### Which pressure gives TiSnO3 (Amm2) the wanted lattice parameter a

I looked for the pressure that brings the lattice parameter a of TiSnO3 (Amm2) to 3.8226 Å, within 0.0010 Å, using PET-OMAD-S in UPET and trying one setting after another. Bear in mind that the calculations can be set up at 0, 2.5, 5 and 10 GPa and at no other settings.

I started at 0 GPa and got 3.8251 Å. The value so far was too high, and since pressure usually shortens the lattice parameters, the next setting had to lie on the side that corrects this. I chose 2.5 GPa, which gave 3.8222 Å. Since this lies within the tolerance, the search was complete after two runs. An interpolation between the runs puts exactly 3.8226 Å at around 2.16 GPa.